**Searching crystals that contain tin for a chosen density**

Here we look for a crystal with a density of 6.956 g/cm³, within 0.200 g/cm³, among 12 crystals that contain tin. One candidate at a time is calculated with r2SCAN using VASP.

Before starting, here is the mean atomic mass of each candidate, which is already known.

```
candidate      structure  mean atomic mass (u)
InAg7AuSn             Pm                   119
InNi3Cu3Sn          Pmm2                    75
CdHgSn2Se2          Pccm                   118
Ge3Sn2C7            P3m1                    45
Si4Sn              I-4m2                    46
Cu4Hg2GeSnSe8       Amm2                    92
GeSnPbC              R3m                   103
In3Cu4Sn            Pmm2                    90
BaFe2SnO6         P4/mmm                    46
ZrSnS4              Imma                    56
Ag8SnSe6          Pmn2_1                    97
Sn3Te2S           I4/mmm                   107
```

Among crystals that contain tin, those with a higher mean atomic mass have mostly shown a higher density in earlier results. That rule guides the choice here.

The first candidate is Ge3Sn2C7, and its density comes out as 5.822 g/cm³. That falls short, so the next candidate is ZrSnS4, with a higher mean atomic mass of 56 u. Its result is 3.913 g/cm³. Contrary to expectation, ZrSnS4 moved the result away from the target. The mean atomic mass alone does not decide the outcome, and the search goes on. Because the result is too low, we choose GeSnPbC, whose mean atomic mass of 103 u is higher. Its result is 7.503 g/cm³. From the last two results, a linear estimate points to a mean atomic mass of roughly 96 u. We try Ag8SnSe6, whose mean atomic mass of 97 u is nearest, and obtain 6.936 g/cm³. That value is close enough to the target of 6.956 g/cm³, and this crystal is the one the search was after. It took four runs.